Finding the biaxial strain in the (001) plane that gives Sc2GaInO6 (Cm) a chosen volume per atom

For Sc2GaInO6 (Cm), we look for the biaxial strain in the (001) plane that gives a volume per atom of 11.673 Å³, to within 0.020 Å³. Each run is a PBEsol calculation in VASP. Only the settings -1.2, 0, +1.2 and +2.4 % are open to calculation, and no values in between can be tried.

Starting at +1.2 %, we find 11.964 Å³.
So far the value is too high. Physics gives a clear hint here: stretching a crystal usually gives it more volume. Following that hint, we move to -1.2 % and obtain 11.679 Å³.
This meets the tolerance, and no further runs are needed.